We want the pressure at which MnPt3 (Cu3Au type) has a lattice parameter a of 3.8493 Å, to within 0.0040 Å, and we find it with PET-OMat-S calculations in UPET 0.3.1. Runs are possible at 0, 3, 6 and 12 GPa, and at no other settings.

At 3 GPa, the first calculation comes out at 3.9022 Å. Physics gives a clear hint here, since pressure usually shortens the lattice parameters. As the value so far is too high, the next step is 6 GPa, which yields 3.8850 Å. On a straight line through the last two points, the target sits at about 12.2 GPa. The closest setting available is 12 GPa, with a result of 3.8499 Å. That is close enough, and the search ends.